We seek the share of Zr replaced by Hf at which ZrC (rock salt) has a lattice parameter a of 3.2570 Å, to within 0.0020 Å. The answer comes from PBEsol calculations run in VASP 6.6.1. Runs can be carried out at 0, 33.3, 66.7 and 100 %, and at no other setting.

The initial run is made at 0 % and gives 3.3029 Å. The opening run, at an outermost setting, returned a value above the target. All remaining candidates lie on one side of it. The search continues with 33.3 %, which gives 3.2873 Å.

Fitting a straight line through the last two runs suggests about 98 %. At 100 %, the nearest available setting, the value is 3.2567 Å. At 100 %, the value of 3.2567 Å lies close enough to 3.2570 Å. The search is complete after three runs.